Which of 8 crystals of space group P4/mbm has a Debye temperature of 541.17 K, within 10.00 K? We calculate the Debye temperature one candidate at a time with PET-OMat-S in UPET. For every candidate, the mean atomic mass is known beforehand and given below.

```
candidate  mean atomic mass (u)
Sc2Ag2Sn                  84.87
ReMoO6                    47.27
Zr2WSi2                   84.49
Lu2AgGe2                 120.61
TiTa2Si2                  93.19
Hf3Ga2                   134.98
Ti2RuSi2                  50.59
Lu2Pd2Si                 118.17
```

For crystals of space group P4/mbm, earlier results link a higher mean atomic mass to a lower Debye temperature in most cases. Candidates are picked with this in mind.

1. The first candidate is Hf3Ga2, and its Debye temperature comes out as 294.90 K.
2. Since the value is below the target, we turn to Zr2WSi2, with a lower mean atomic mass of 84.49 u. It returns 478.30 K.
3. Too low. The next choice is Ti2RuSi2, whose mean atomic mass of 50.59 u is lower, and its result is 548.01 K.

Ti2RuSi2 meets the target with 548.01 K, after three runs.